There are 8 crystals that contain barium to choose from, and the target is a band gap of 4.3 eV, within 0.1 eV. Each candidate gets its own DD-PBE0 calculation in VASP 6.6.1. These values rest on structures that had already been relaxed with a different method, PBEsol.

For every candidate, the mean atomic mass is known in advance, as follows.

```
candidate          mean atomic mass (u)
Ba2NiPtO6 (P3m1)                  62.44
Ba2BiSbO6 (R-3)                   70.14
Ba2TiSnO6 (Fm-3m)                 53.72
Ba2HfTiO6 (Fm-3m)                 59.70
Ba2TiPbO6 (Fm-3m)                 62.57
Ba2ZrTiO6 (Fm-3m)                 50.97
Ba2BiPO6 (Fm-3m)                  61.06
Ba2BiAsO6 (Fm-3m)                 65.46
```

A useful pattern holds for crystals that contain barium in earlier results: a higher mean atomic mass mostly comes with a smaller band gap.

First up is Ba2BiAsO6, with a result of 2.7 eV. To bring the value up, a crystal with a lower mean atomic mass is chosen: Ba2TiSnO6, at 53.72 u. It gives 4.8 eV. Since the value is above the target, Ba2BiPO6 follows, its mean atomic mass of 61.06 u being higher. It returns 4.3 eV. That matches the target of 4.3 eV, so this crystal is the one sought.